Finding the biaxial strain in the (100) plane that gives Al3InP4 (Amm2) the wanted minimum optical phonon frequency

We seek the biaxial strain in the (100) plane at which Al3InP4 (Amm2) attains a minimum optical phonon frequency of 64.05 cm⁻¹ to within 0.50 cm⁻¹, determining it through PBEsol calculations in VASP. In practice this question can only be addressed at -2, -1, 0, +1 and +2 %, since these are the only settings at which runs are possible.

At +2 %, the initial calculation yields 69.94 cm⁻¹.

A value that is too high at the very end of the range leaves only the settings on one side to be tried, and the search accordingly moved to 0 %, where the result was 63.77 cm⁻¹.

The result is therefore close enough to the target, and the search concluded after two runs.